### Screening crystals that contain antimony for a target mean nearest-neighbour distance

The question addressed here is which of 12 crystals that contain antimony has a mean nearest-neighbour distance of 2.614 Å, within 0.010 Å. The mean nearest-neighbour distance is calculated with SevenNet-0 in SevenNet, one candidate at a time. The mean atomic mass of each candidate is already known and is listed below.

```
candidate           mean atomic mass (u)
AlGaSbAs (Pm)                         73
Mn2NiCuBiSb (Pmm2)                    94
Ga2SbP (P3m1)                         73
HfNi2Sb (Heusler)                    104
GaIn4Sb5 (Imm2)                      114
AlGa3Sb2P2 (Pmm2)                     68
PbSb2O6 (P-31m)                       61
V2Fe2BiSb (P-4m2)                     91
Ga3In2Sb5 (R3m)                      105
Ga4Sb3As (P-43m)                      90
GaAlSb2 (P-4m2)                       85
SrZn2Sb2 (P-3m1)                      92
```

In earlier results for crystals that contain antimony, the mean atomic mass and the mean nearest-neighbour distance mostly rise together: a higher mean atomic mass goes with a larger mean nearest-neighbour distance. This is used to select candidates.

1. The first crystal calculated is Ga3In2Sb5, with the result 2.739 Å.
2. This is too high, so a crystal with a lower mean atomic mass is taken next: Mn2NiCuBiSb, whose mean atomic mass is 94 u. It gives 2.612 Å.

The result matches the target of 2.614 Å, so this is the crystal that was looked for.